Which biaxial strain in the (110) plane gives Hf3TiCN3 (P4mm) a strain normal to the plane of 0.46 %, within 0.08 %? We find out by calculation with PBE in VASP 6.6.1. Only the settings -2, -1, +1 and +2 % are open to us.

The starting point is +2 %. There the value is -0.81 %.
At this point the value is too low. A known fact helps here: a crystal that is stretched in a plane usually gets thinner across it. It points the search toward +1 %. The value for +1 % is -0.41 %.
By a linear estimate, the target lies at about -1.2 %. The nearest setting available is -1 %, which yields 0.42 %.
This meets the target within the tolerance. The search took three runs.